Searching point defects in crystals that contain tungsten for a target change in volume per atom

Here 9 point defects in crystals that contain tungsten are searched for a change in volume per atom of 1.4 %, within 0.1 %, with one candidate at a time calculated by MACE-MPA-0+D3(BJ) in MACE 0.3.16.

Earlier calculations provide the distance to the site's neighbours for every candidate, as collected in the following table.

| candidate | crystal structure | defect | mean distance to neighbours (Å) |
|---|---|---|---|
| WMo2Si6 | C222 | 4.17% Al | 2.62 |
| WMo3S8 | Pmm2 | Se-doped, cell of 24 atoms | 2.52 |
| WMoTeS3 | P3m1 | 8.33% Cl | 2.48 |
| W2TeSe3 | P3m1 | Ta-doped, cell of 24 atoms | 2.58 |
| W3MoSe7S | P3m1 | Br-doped, cell of 48 atoms | 2.63 |
| MgZnW2O8 | P2 | Nb-doped, cell of 24 atoms | 2.05 |
| SrWO4 | I4_1/a | 6.25% N | 1.82 |
| W4Se3S5 | Pm | 25% V | 2.40 |
| WSeS | P-6m2 | Sb-doped, cell of 36 atoms | 2.74 |

Among point defects in crystals that contain tungsten, a larger distance to the site's neighbours has mostly gone with a larger change in volume per atom in earlier results, and this guides the search.

Calculated first, WMo2Si6 with 4.17% Al gives 0.4 %. The value falls short, so the choice falls on a larger distance to the site's neighbours: Sb-doped WSeS (2.74 Å) yields 1.4 %. Since this is within the tolerance of the target value, this crystal is the one that was looked for, found after two runs.